Selection of a crystal by transverse speed of sound from crystals of four elements

Which of 8 crystals of four elements has a transverse speed of sound of 3.49 km/s, within 0.07 km/s? The transverse speed of sound is calculated with SevenNet-0 in SevenNet 0.13.0, one candidate at a time. Known beforehand for all candidates is the mean atomic mass, given here:

```
candidate	mean atomic mass (u)
Zn2Hg2SeS3 (P3m1)	88.4
TiNbAlC (P-6m2)	44.9
PtIrWMo (Pmm2)	166.8
YSc2AlO6 (P-6m2)	30.2
VW2MoC4 (Pmm2)	70.3
YScSi2O7 (C2/m)	27.5
Fe3Co3Pb2C2 (Pmmm)	78.3
ZrNbCrN3 (Imm2)	46.4
```

Among crystals of four elements, a higher mean atomic mass has mostly gone with a lower transverse speed of sound in earlier results. The search uses this as a guide.

The calculation for ZrNbCrN3 comes first and yields 3.02 km/s. Below target, so the next candidate is YScSi2O7, with a lower mean atomic mass of 27.5 u. It gives 3.97 km/s. Linear estimate from the last two results: a mean atomic mass of about 37.0 u. The closest remaining candidate is YSc2AlO6, at 30.2 u. Result: 3.63 km/s. Too high. A crystal with a higher mean atomic mass is chosen, TiNbAlC (44.9 u), and gives 3.29 km/s. No match was found in this search. Based on the computed values and the rule used to pick candidates, the crystal sought should have its mean atomic mass between 30.2 u and 44.9 u. The untried candidates all lie outside this range. YSc2AlO6 came closest, with 3.63 km/s.